Volume per atom of SiO2 (rutile) as a function of biaxial strain in the (001) plane

At what biaxial strain in the (001) plane does the volume per atom of SiO2 (rutile) come to 8.19 Å³, within 0.01 Å³? To answer this, we carried out PBE+D4 calculations with VASP 6.6.1. Only the settings 0, +0.8, +1.6 and +2.4 % are accessible in these calculations.

A first run at 0 % gives 7.90 Å³. Our value is too low. We know that stretching a crystal usually gives it more volume, so the next setting to try is +1.6 %, and it yields 8.09 Å³.

A straight line through the last two runs reaches the target at about +2.44 %. The nearest available setting is +2.4 %, which gives 8.19 Å³. This is within the tolerance, so the search is complete.